I have 15 films with (110) faces to choose from and want one with an ionisation energy of 7.6 eV, within 0.1 eV. The ionisation energy is calculated with PW91 in GPAW, candidate by candidate. The crystal structures used here had already been relaxed with PBEsol. For each candidate, the band gap is known from earlier calculations and is given here.

| candidate | crystal structure | film | band gap (eV) |
|---|---|---|---|
| InAlSb2(110) | I-42d | 9.0 Å | 0.80 |
| BaTe(110) | – | 10 Å, Ba at the surface | 1.52 |
| BaPbTe2(110) | – | 10 Å, Pb at the surface | 0.85 |
| Ga2InN3(110) | Cmc2_1 | 9.9 Å | 1.11 |
| CdS(110) | zinc blende | 4.2 Å | 2.06 |
| HfTiO4(110) | I4_1md | 9.4 Å | 2.87 |
| Be3Te2S(110) | – | 12 Å, S at the surface | 1.59 |
| K3Sb(110) | Fm-3m | 11.9 Å | 0.41 |
| InP(110) | – | 8 Å, P at the surface | 1.29 |
| Be3Te2O(110) | – | 12 Å, O at the surface | 0.68 |
| BiVO4(110) | I4_1/amd | 7.7 Å | 2.11 |
| Pb2SeS(110) | P4/mmm | 9.0 Å | 0.61 |
| ScAlGaN3(110) | I4mm | 4.3 Å | 1.28 |
| TaGaO4(110) | I4_1/amd | 9.1 Å | 3.44 |
| Be3Te2Se(110) | – | 12 Å, Se at the surface | 1.67 |

For films with (110) faces, earlier results suggest that the ionisation energy is mostly higher where the band gap is larger. I let this guide the search.

I begin the search with CdS(110) and obtain an ionisation energy of 6.0 eV. The result lies below the target. Next I take HfTiO4(110), with a larger band gap of 2.87 eV, and obtain 7.7 eV. This is the crystal I was looking for, so the search ends here.